## Screening crystals that contain antimony for a target estimated Vickers hardness

Which of 11 crystals that contain antimony has an estimated Vickers hardness of 2.53 GPa, within 0.08 GPa? The estimated Vickers hardness is calculated with SevenNet-0 in SevenNet, one candidate at a time.

From earlier calculations we know the volume per atom of each candidate. These values are collected below.

```
candidate    structure  volume per atom (Å³)
In2SbP             R3m                  31.4
Al5SbAs2P2         R3m                  23.4
Al2Ga3InSb6       P3m1                  31.2
In3Sb2P           Imm2                  33.0
In3SbAsP          P3m1                  30.7
GaIn6Sb7           R3m                  35.6
Al4SbAs2P         P3m1                  24.3
Al2GaSb3          P3m1                  30.2
Al7Sb2As2P3        R3m                  23.9
AlGa4SbAs4         R3m                  24.8
In2SbAs          P-4m2                  33.0
```

The choice is guided by earlier results for crystals that contain antimony, in which a larger volume per atom mostly comes with a lower estimated Vickers hardness. The first candidate is GaIn6Sb7, with an estimated Vickers hardness of 1.91 GPa. This is too low, so the next candidate should have a smaller volume per atom: In3Sb2P, with 33.0 Å³. It gives 1.88 GPa. This runs against the rule of thumb: In3Sb2P takes us further from the target. Other factors besides the volume per atom play a part, so the search goes on. Since the value is too low, we choose Al2GaSb3, whose volume per atom is smaller, at 30.2 Å³. Its result is 2.58 GPa. Its value matches the target of 2.53 GPa within the tolerance, and the search stops after three runs.